### CoNi2RuSi8 (P4mm): biaxial strain in the (001) plane needed for a given strain normal to the plane

Goal: find the biaxial strain in the (001) plane at which the strain normal to the plane of CoNi2RuSi8 (P4mm) reaches −1.18 %, within 0.10 %. Calculated with PBE in VASP. Settings are limited to -1, -0.5, +0.5 and +1 %. Other values cannot be run.

Run 1, at +0.5 %, gives −0.61 %. Value too high at this point. A crystal that is stretched in a plane usually gets thinner across it, so we try +1 % next. The run gives −1.22 %. This is within the tolerance of the target. The search ends. Between the runs, −1.18 % is reached at about +0.967 % by interpolation.